# Finding the share of Al replaced by Ga at which Al2Ru (Fddd) reaches a target lattice parameter a

At which share of Al replaced by Ga does the lattice parameter a of Al2Ru (Fddd) come to 4.733 Å, within 0.001 Å? This was determined from PBEsol calculations in GPAW. Within this study, runs can be made at 0, 25, 50, 75 and 100 % and at no other setting.

The first run, at 75 %, gives 4.720 Å.

To establish a direction after this too-low value, we calculated at 50 %, obtaining 4.709 Å.

Going in the opposite direction, to 100 %, gives 4.733 Å.

This lies within the tolerance, and the search for 4.733 Å ended after three runs.